**Share of Al replaced by Ga as a control on the mean nearest-neighbour distance of Al3InO6 (R3)**

The task: find the share of Al replaced by Ga at which Al3InO6 (R3) has a mean nearest-neighbour distance of 1.912 Å, within 0.003 Å. We calculate with PBE in VASP. We restrict the search to 0, 33.3, 66.7 and 100 %, since these are the only settings at which a run is possible.

We start with 66.7 % and obtain 1.956 Å.

The result is above the target. To find the direction, we run at 0 % as well, and obtain 1.912 Å.

This is within the tolerance, so the search stops here.